### How the pressure sets the change in volume per atom of Y2C (R-3m)

Calculations with PBE, run in SIESTA 5.4.2, are used to find the pressure that brings the change in volume per atom of Y2C (R-3m) to -7.253 %, allowing 0.300 % either way. Any answer has to come from a short list, since runs are available at 1.5, 3, 4.5 and 6 GPa and nowhere in between.

At 3 GPa, the starting point, the result is -4.401 %.

Too high, then. Since one result says nothing about the direction of change, a further run follows at 4.5 GPa, producing -6.342 %.

The last step went the right way but not far enough, so the next run is at 6 GPa, further on. It gives -8.082 %.

No setting meets the target of -7.253 %. It lies between the values for the adjacent settings 4.5 GPa and 6 GPa, and both fall outside the tolerance. 6 GPa comes closest, with -8.082 %. A simple linear interpolation puts the crossing point at around 5.3 GPa.